The task is to find which of 11 crystals that contain strontium has a refractive index of 2.814, to within 0.050. We work through the candidates one by one. The calculations use PBEsol in Quantum ESPRESSO 7.5. The following table gives the band gap of every candidate, taken from earlier calculations.

| candidate | structure | band gap (eV) |
|---|---|---|
| BaSrTi2O6 | Fm-3m | 1.8 |
| SrMg2As2 | P-3m1 | 1.2 |
| BaSrHf2O6 | P4/mmm | 3.7 |
| Sr2H2BrCl | P4mm | 3.7 |
| SrCaF4 | R-3m | 6.9 |
| Sr4Cl7F | P-43m | 4.9 |
| Sr3PbS4 | Pm-3m | 1.3 |
| NaSrAs | half-Heusler | 1.3 |
| Sr3SeS2 | P-3m1 | 2.1 |
| Sr2BN2Cl | R-3m | 2.4 |
| KSrCO3F | P-6m2 | 4.2 |

Among crystals that contain strontium, a larger band gap mostly goes with a lower refractive index. This is known from earlier results. It guided my choice.

1. For Sr2BN2Cl, the first candidate, we get 1.866.
2. The value is too low, so the next crystal needs a smaller band gap. We try SrMg2As2 (1.2 eV) and get 2.989.
3. This is too high. So we pick a crystal with a larger band gap: BaSrTi2O6, with 1.8 eV. It gives 2.555.
4. That value is too low. We move to a smaller band gap and take Sr3PbS4, whose band gap is 1.3 eV. The result is 2.785.

This result is within the tolerance, so the search is over. This is the crystal we wanted.